We search 9 crystals of space group Imma that contain sulfur for a band gap of 2.3 eV, within 0.1 eV, using HSE06 calculations in the unnamed code, one candidate after another. Structures were not relaxed with the method used here but earlier, with PBE. For every candidate, the mean atomic mass is already available:

```
candidate  mean atomic mass (u)
MgAlInS4                  42.05
VSnS4                     49.65
ZnCrAlS4                  38.94
CrAlCdS4                  45.66
TiSnS4                    49.14
ZrSnS4                    56.36
MoSnS4                    57.15
HfSnS4                    70.91
ReSnS4                    72.19
```

In earlier results for crystals of space group Imma that contain sulfur, crystals with a higher mean atomic mass mostly show a smaller band gap. That is the rule used here to select candidates.

Starting with TiSnS4, the result is 0.6 eV.

Too low. A lower mean atomic mass is needed, so ZnCrAlS4 (38.94 u) is next, giving 2.3 eV.

Since the result lies within the tolerance, the search is over and this crystal is the one sought.